# A search among crystals of four elements for a chosen formation energy

Of 16 crystals of four elements, the aim was to identify one with a formation energy of −3.31 eV/atom, to within 0.10 eV/atom. The formation energy was obtained with LDA in SIESTA, candidate by candidate. The mean nearest-neighbour distance of each candidate was already known from earlier calculations and is listed below.

| candidate | structure | mean nearest-neighbour distance (Å) |
|---|---|---|
| CaMg2BiAs | P3m1 | 2.79 |
| BiSbAsN | R3m | 2.55 |
| Zn2Al3InO8 | R-3m | 1.93 |
| TiSnPb2O6 | I4mm | 2.07 |
| NaZnHI2 | Pmmm | 2.54 |
| ZnCd3Te3Se | R3m | 2.66 |
| Zr2TiWSi4 | Pm | 2.51 |
| HgPbSeS | P3m1 | 2.64 |
| Ta2WMoN4 | P3m1 | 2.16 |
| Mg3CdTe3Se | Pmm2 | 2.68 |
| Ni3PtSi2Ge2 | Pm | 2.31 |
| GaBAsN | Pmm2 | 1.82 |
| NbBi2SbI2 | P-6m2 | 3.06 |
| Hf2SiGeO8 | I-4m2 | 1.75 |
| Ag2HgSiTe4 | I-42m | 2.61 |
| Sr2VAlO6 | Fm-3m | 2.03 |

In selecting candidates, I relied on the trend found earlier for crystals of four elements: those with a larger mean nearest-neighbour distance mostly showed a higher formation energy.

First, NaZnHI2 was calculated, with a result of −0.79 eV/atom. The result was too high. A candidate with a smaller mean nearest-neighbour distance was therefore chosen, Hf2SiGeO8 at 1.75 Å, and it gave −3.29 eV/atom. With this result the crystal being looked for had been found, after two runs.